Screening of crystals that contain hafnium by density

The aim was to find which of 15 crystals that contain hafnium had a density of 5.9 g/cm³, within 0.3 g/cm³. The density was calculated for one candidate at a time with PBE in the unnamed plane-wave code. For all candidates the mean atomic mass was known in advance:

```
candidate    structure  mean atomic mass (u)
HfN          CsCl type                  96.2
HfSi2B4         P6/mmm                  39.7
MgHf2O          P4/mmm                  99.3
HfC5            P6/mmm                  39.8
HfNb3F           P-6m2                  95.2
HfN2       cubic Laves                  68.8
HfB3N            P-6m2                  45.0
HfBr            P6/mmm                 129.2
MgHf2O2         I4/mmm                  82.7
Hf3B        Cu3Au type                 136.6
Ce3HfO8          Pm-3m                  60.6
HfTeO4          P6/mmm                  61.7
Hf5H2             I4/m                 127.8
HfO2              Amm2                  70.2
Hf3Ta2F         P4/mmm                 152.7
```

Previous results for crystals that contain hafnium indicated that the density mostly rose with the mean atomic mass, those with a higher mean atomic mass having a higher density. The search followed this.

MgHf2O came first and gave a density of 8.1 g/cm³.

Too high, so the search moved to a lower mean atomic mass, choosing HfO2 at 70.2 u. It gave 10.6 g/cm³.

Against the rule of thumb, HfO2 took the result further from the target. The mean atomic mass was clearly not the only factor, and the search continued. Since the value exceeded the target, HfSi2B4, with its lower mean atomic mass of 39.7 u, was taken next, giving 5.9 g/cm³.

This was the crystal that was sought, and the search stopped after three runs.